**Finding the right biaxial strain in the (0001) plane for a chosen volume per atom in InGe2SbTe5 (P-3m1)**

The aim is to find the biaxial strain in the (0001) plane that gives InGe2SbTe5 (P-3m1) a volume per atom of 30.299 Å³, within 0.030 Å³. This is worked out with a series of calculations using rev-vdW-DF2 in Quantum ESPRESSO. Runs are possible at 0, +0.8, +1.6 and +2.4 %, and at no other settings.

A first calculation at 0 % yields 29.842 Å³.

The value so far is too low. Since stretching a crystal usually gives it more volume, the next setting to try is +1.6 %, which gives 30.282 Å³. This meets the target of 30.299 Å³ within the tolerance, so no further runs are needed. In all, the search took two runs.